The target is a net spin moment per atom of 0.961 μB, within 0.050 μB, among 11 films that contain cobalt. We evaluate the candidates singly with PBEsol in VASP. From earlier calculations, the density of states near the Fermi level of each candidate is known:

| candidate | crystal structure | film | DOS within 0.2 eV of the Fermi level (states/eV per atom) |
|---|---|---|---|
| Co2Cu(001) | P2/m | 12.1 Å | 1.101 |
| FeCoB2(100) | I-4m2 | 5.8 Å | 0.705 |
| CoWSi(110) | – | 8 Å, W at the surface | 0.939 |
| CoCu(11-20) | R-3m | 6.2 Å | 0.977 |
| CoNi(0001) | – | 8 Å, Ni at the surface | 1.106 |
| MnCoPt2(110) | – | 8 Å, Mn at the surface | 1.175 |
| AlFe2Co(110) | P4/mmm | 5.8 Å | 1.095 |
| CoCu2Ag(11-20) | P-6m2 | 5.2 Å | 0.767 |
| Co3Cu2(001) | C2/m | 11.8 Å | 1.050 |
| CdCoIrSi(110) | P4mm | 6.0 Å | 0.890 |
| Mn2CoNiP2(100) | Pmn2_1 | 5.1 Å | 0.726 |

Earlier results for films that contain cobalt show that those with a higher density of states near the Fermi level mostly have a larger net spin moment per atom. This guides the choice of candidates.

1. The first candidate is CoNi(0001), and its net spin moment per atom comes out as 1.160 μB.
2. The result exceeds the target. We therefore pick Co3Cu2(001), whose density of states near the Fermi level is lower at 1.050 states/eV per atom, and obtain 0.967 μB.

That matches the target of 0.961 μB, and the search stops after two runs.